To find which of 10 crystals that contain scandium reaches a formation energy of −3.023 eV/atom within 0.090 eV/atom, calculations with LDA in GPAW are made candidate by candidate. Listed below is the mean atomic mass of every candidate, which is known in advance.

| candidate | mean atomic mass (u) |
|---|---|
| ScAl2GaN4 (P3m1) | 28.08 |
| ScAlInN3 (I4mm) | 38.13 |
| ScTaSi2O8 (I-4m2) | 34.17 |
| KScTi2O6 (Fm-3m) | 27.58 |
| ScGaN2 (R-3m) | 35.67 |
| YSc2N3 (C2/m) | 36.81 |
| ScSbTeSe2 (R3m) | 90.45 |
| ScAlInN3 (P3m1) | 38.13 |
| YScGa10Co2 (Pmmm) | 67.78 |
| YScAlN3 (P3m1) | 33.81 |

For crystals that contain scandium, earlier results indicate that the formation energy is mostly higher where the mean atomic mass is higher. The search uses this as a guide.

The search starts with ScAl2GaN4, which gives −1.456 eV/atom.

With the result above the target, KScTi2O6 is chosen for its lower mean atomic mass of 27.58 u. It gives −3.024 eV/atom.

Since this is within the tolerance of the target value, this crystal is the one that was looked for, found after two runs.